Selecting from films with (10-10) faces for a required surface energy

Among 15 films with (10-10) faces, we search for one whose surface energy is 0.74 J/m² within 0.09 J/m². The candidates are calculated one by one with PBE, using GPAW.

For each candidate, the mean nearest-neighbour distance from earlier calculations is listed here.

| candidate | crystal structure | film | mean nearest-neighbour distance (Å) |
|---|---|---|---|
| Ti2CrN3(10-10) | P-3m1 | 5.2 Å | 1.9109 |
| Zn3Se2S(10-10) | P6_3mc | 10.3 Å | 2.3765 |
| Sn2PbS3(10-10) | P-3m1 | 3.6 Å | 2.5699 |
| HgSe(10-10) | P3_221 | 4.9 Å | 2.6585 |
| TlSe(10-10) | P6_3/mmc | 17.9 Å | 2.9375 |
| Pt2Ge(10-10) | P-62m | 5.9 Å | 2.4785 |
| Cu3AuSn4(10-10) | P-3m1 | 7.4 Å | 2.6161 |
| NbVC2(10-10) | R-3m | 3.6 Å | 2.0361 |
| Na3ICl2(10-10) | P-3m1 | 11.0 Å | 2.7413 |
| CoRh(10-10) | R-3m | 3.8 Å | 2.4736 |
| AlCu(10-10) | R-3m | 4.0 Å | 2.5085 |
| Al6CuPt2(10-10) | P-3m1 | 14.3 Å | 2.5104 |
| NbN(10-10) | NiAs type | 5.2 Å | 2.1297 |
| InTe(10-10) | NiAs type | 11.2 Å | 3.0693 |
| NiAs(10-10) | NiAs type | 12.6 Å | 2.4099 |

In films with (10-10) faces, as earlier results show, the surface energy mostly decreases as the mean nearest-neighbour distance becomes larger. This served as our guide in the search. The search begins with Na3ICl2(10-10). Its surface energy is 0.34 J/m². The last result falls short, so we go to Cu3AuSn4(10-10), where the mean nearest-neighbour distance is smaller (2.6161 Å). The calculation gives 0.70 J/m². This is within the tolerance of the target value, so this crystal is the one we wanted and no further candidates need to be checked.